Selecting from films with (101) faces by maximum atomic spin moment

Task: among 10 films with (101) faces, find one whose maximum atomic spin moment is 3.026 μB, within 0.030 μB. The maximum atomic spin moment comes from r2SCAN calculations in the unnamed code, done one at a time. The crystal structures were relaxed beforehand with PBEsol.

Previous calculations provide the density of states near the Fermi level for all candidates:

| candidate | crystal structure | film | DOS within 0.2 eV of the Fermi level (states/eV per atom) |
|---|---|---|---|
| Co5Si3Ge2(101) | P4/mmm | 10.8 Å | 0.4 |
| BaCr2As2(101) | I4/mmm | 7.6 Å | 0.4 |
| Fe2B(101) | I4/mcm | 8.0 Å | 0.4 |
| Ba3Mn6Sb2P4(101) | – | 11 Å, Sb at the surface | 0.6 |
| BaMn2P2(101) | I4/mmm | 10.8 Å | 0.5 |
| Ba3Mn6As2P4(101) | – | 11 Å, As at the surface | 0.5 |
| KFe2As2(101) | I4/mmm | 7.1 Å | 0.6 |
| FeNi(101) | P4/mmm | 10.1 Å | 0.7 |
| Fe3Ni5Ru2(101) | – | 10 Å, Ru at the surface | 0.6 |
| EuFe2As2(101) | I4/mmm | 11.0 Å | 0.9 |

Earlier results for films with (101) faces show that those with a higher density of states near the Fermi level mostly have a larger maximum atomic spin moment. This guides the choice of the next candidate.

First comes FeNi(101), with a maximum atomic spin moment of 3.068 μB.

That is too high, so the next candidate has a lower density of states near the Fermi level: Ba3Mn6Sb2P4(101), with 0.6 states/eV per atom. It gives 3.160 μB.

Contrary to the rule of thumb, Ba3Mn6Sb2P4(101) takes the value away from the target. So the density of states near the Fermi level does not settle everything. The search proceeds. Since the value is too high, BaMn2P2(101) is chosen next for its lower density of states near the Fermi level, 0.5 states/eV per atom. It gives 3.024 μB.

This crystal is the one that was looked for, and the search ends after three runs.